Which of 12 films that contain silver has an electron affinity of 3.80 eV, within 0.07 eV? To find out, I calculated the electron affinity for one candidate at a time. I used r2SCAN in VASP 6.6.1. Earlier calculations provide the mean nearest-neighbour distance of all candidates. These values are listed below.

| candidate | crystal structure | film | mean nearest-neighbour distance (Å) |
|---|---|---|---|
| AgCl(001) | rock salt | 16.3 Å | 2.749 |
| GaAgO2(11-20) | R-3m | 7.5 Å | 1.953 |
| ZnInAgTe3(010) | Cm | 4.5 Å | 2.635 |
| Zn2AgBO4(100) | I-42m | 11.8 Å | 1.705 |
| SrAgAs(11-20) | P6_3/mmc | 8.9 Å | 2.754 |
| InAgS2(110) | I-42d | 8.4 Å | 2.441 |
| AgBr(001) | rock salt | 14.2 Å | 2.857 |
| Ag2CO3(001) | P2_1/m | 9.8 Å | 1.573 |
| AlAgO2(010) | Pna2_1 | 10.3 Å | 1.874 |
| BaAg2SnS4(010) | I222 | 3.6 Å | 2.481 |
| AgGaS2(110) | I-42d | 6.0 Å | 2.283 |
| CsAgCl2(001) | Cmcm | 11.1 Å | 2.793 |

Earlier results for films that contain silver show a trend. Those with a larger mean nearest-neighbour distance mostly have a smaller electron affinity. We use this to guide the choice.

1. For the first run, I chose Zn2AgBO4(100). Its calculated electron affinity is 5.58 eV.
2. This is too high. The next choice is ZnInAgTe3(010), which has a larger mean nearest-neighbour distance of 2.635 Å. Its result is 3.58 eV.
3. A straight line through the last two results puts the target at a mean nearest-neighbour distance of about 2.533 Å. Of the remaining candidates, BaAg2SnS4(010) comes nearest, with 2.481 Å. It gives 3.64 eV.
4. From the last two results, a straight line points to a mean nearest-neighbour distance near 2.070 Å. Among those left, GaAgO2(11-20) has the closest value, 1.953 Å. The calculation gives 4.27 eV.
5. A linear estimate from the last two results gives a mean nearest-neighbour distance of about 2.347 Å. The closest remaining candidate is AgGaS2(110), at 2.283 Å. Its result is 3.81 eV.

This crystal meets the target. No further candidates need to be checked.